# Selecting among crystals of space group C2/m a crystal with a prescribed band gap

Among 10 crystals of space group C2/m, one is sought whose band gap equals 1.514 eV within 0.080 eV. The candidates are calculated one after the other with SCAN in GPAW. Before these calculations, the structures were relaxed with r2SCAN. The table below lists the mean atomic mass of each candidate, which is already known.

| candidate | mean atomic mass (u) |
|---|---|
| Ge3SnO8 | 38.72 |
| YSc2AlInN5 | 39.07 |
| Cu3Ag | 74.63 |
| TiGe3O8 | 32.81 |
| Ti2Ta3C5 | 69.86 |
| V2Mn2O7 | 29.43 |
| Ta6WC7 | 96.69 |
| Ta6WSi7 | 104.72 |
| Sc2Al2GaN5 | 28.36 |
| CuAu2Sn3 | 135.60 |

The choice is guided by earlier results for crystals of space group C2/m: where the mean atomic mass is higher, the band gap mostly takes a smaller value.

For TiGe3O8, the first candidate, the calculation gives 2.217 eV.

As the value exceeds the target, the next candidate should have a higher mean atomic mass. This is Ti2Ta3C5, at 69.86 u, which gives 0.000 eV.

A straight line through the last two results puts the target at a mean atomic mass of about 44.56 u. Of the crystals left, YSc2AlInN5 comes nearest, with 39.07 u. It gives 1.507 eV.

This crystal therefore satisfies the condition, and the search ends after three runs.